## Searching among crystals of space group P-6m2 for a target transverse speed of sound

Calculations with r2SCAN in the unnamed code are used, one candidate at a time, to find which of 11 crystals of space group P-6m2 has a transverse speed of sound of 4.81 km/s to within 0.10 km/s. For all candidates, the known mean atomic mass is given in the following table.

\begin{tabular}{lr}
\hline
candidate & mean atomic mass (u) \\
\hline
TaMoC2 & 75.23 \\
RbGe2AsBr2 & 77.58 \\
TaNb3N4 & 64.46 \\
TiNb2CN2 & 45.62 \\
VWN2 & 65.70 \\
HfMoN2 & 75.61 \\
TiMoN2 & 42.96 \\
TiAl2Cu & 41.34 \\
RbSn2AsBr2 & 92.94 \\
RbPb2AsBr2 & 122.43 \\
La3ScGe3 & 97.08 \\
\hline
\end{tabular}

As earlier results for crystals of space group P-6m2 show, those with a higher mean atomic mass tend to have a lower transverse speed of sound, which serves as a guide in choosing candidates.

Starting with RbPb2AsBr2, the calculation gives 1.48 km/s. The result is too low, so the next candidate should have a lower mean atomic mass: TaNb3N4, at 64.46 u, which gives 4.66 km/s. With the value too low, TiNb2CN2 follows, having a lower mean atomic mass of 45.62 u. It gives 4.75 km/s. Here the tolerance is met, and this crystal is the one that was looked for.